The task is to find the strain along [0001] under uniaxial stress at which WMo3N4 (P-3m1) has a mean nearest-neighbour distance of 2.1547 Å, to within 0.0005 Å. Each run uses r2SCAN in VASP. Runs can only be done at -2.25, -1.5, -0.75 and 0 %. Nothing in between is available.

We start at 0 % and obtain 2.1622 Å. So far the result is too high. It is known that stretching a crystal usually moves its atoms apart. This points to −1.5 % as the next setting, and it gives 2.1549 Å. That is close enough to the target of 2.1547 Å, so the search stops here after two runs.